At which pressure does the density of NaAuRe2O8 (I-4) come to 7.626 g/cm³, within 0.040 g/cm³? Calculations with r2SCAN, carried out in the unnamed plane-wave code, are used to answer this. Only the settings 0, 1.5, 3, 4.5 and 6 GPa are available for the runs.

A first run is made at 0 GPa. It gives 7.162 g/cm³. The current value is too low. It is known that pressure raises the density, so the search continues with 3 GPa, which yields 7.608 g/cm³. This lies within the tolerance of the target value, and no further runs are needed.